Locating a prescribed band gap within a set of crystals of space group Pna2_1

Which of 13 crystals of space group Pna2_1 has a band gap of 1.830 eV, within 0.200 eV? Calculations with PBEsol in GPAW 26.7.0 are run for one candidate at a time.

Earlier calculations give the formation energy of each candidate. The values are listed below.

```
candidate  formation energy (eV/atom)
MgGeP2                         -0.298
InAlN2                         -0.719
SiO2                           -2.768
ZnP2                           -0.245
AlCuO2                         -1.871
BeSiN2                         -1.302
MgGeAs2                        -0.228
LiGaS2                         -1.036
MgSiN2                         -1.252
ZnSiN2                         -0.873
Zn2NCl                         -0.511
CsAlSiO4                       -2.785
MgSiP2                         -0.416
```

Earlier results for crystals of space group Pna2_1 show that the formation energy and the band gap mostly move in opposite directions. This trend guides the choice of candidates.

CsAlSiO4 is calculated first. The result is 4.639 eV. This result is too high. A crystal with a higher formation energy is taken next. This is BeSiN2, with a formation energy of -1.302 eV/atom, and it gives 4.947 eV. With BeSiN2, the value moved away from the target instead of toward it. The formation energy does not account for everything. The search is continued. Since the result is too high, a candidate with a higher formation energy is chosen. MgGeAs2 has a formation energy of -0.228 eV/atom and gives 0.791 eV. The last two results define a straight line that meets the target at a formation energy near -0.497 eV/atom. The candidate Zn2NCl, with -0.511 eV/atom, comes closest. The calculation gives 2.073 eV. A linear estimate from the last two results places the target near a formation energy of -0.457 eV/atom. The closest remaining candidate is MgSiP2, at -0.416 eV/atom. Its result is 1.724 eV. This is the crystal that was looked for. No further candidate needs to be examined.